A search among crystals that contain tin for a chosen density

Calculations in SevenNet 0.13.0 with SevenNet-l3i5 give the density of one candidate at a time. The search covers 12 crystals that contain tin. The target is 3.69 g/cm³, within 0.30 g/cm³.

We already have the mean atomic mass for all candidates:

\begin{tabular}{lr}
\hline
candidate & mean atomic mass (u) \\
\hline
LiAgSnN2 (P-4m2) & 52.31 \\
Hf2Sn2Pb3C3 (R3m) & 125.20 \\
Mg2SnS3 (Immm) & 43.92 \\
Ni2Cu3AgSn2 (Pm) & 81.66 \\
SiGe2Sn (P-4m2) & 73.01 \\
BaSnO3 (R-3c) & 60.81 \\
HfSi5SnC5 (P3m1) & 41.47 \\
HfGe2SnO8 (P2) & 47.54 \\
SiSn (Cm) & 73.40 \\
SiSn3O8 (P3m1) & 42.68 \\
AgAuSn2 (Pnnm) & 135.56 \\
Li4SnS3O (Cmc2\_1) & 28.74 \\
\hline
\end{tabular}

A rule from earlier results applies to crystals that contain tin. Those with a higher mean atomic mass mostly have a higher density. So the mean atomic mass guides the choice.

For Hf2Sn2Pb3C3, the first candidate, the calculation gives 9.63 g/cm³. That is too high. So a crystal with a lower mean atomic mass comes next: Mg2SnS3, whose mean atomic mass is 43.92 u. It gives 3.60 g/cm³. It meets the tolerance. This crystal is the answer, found after two runs.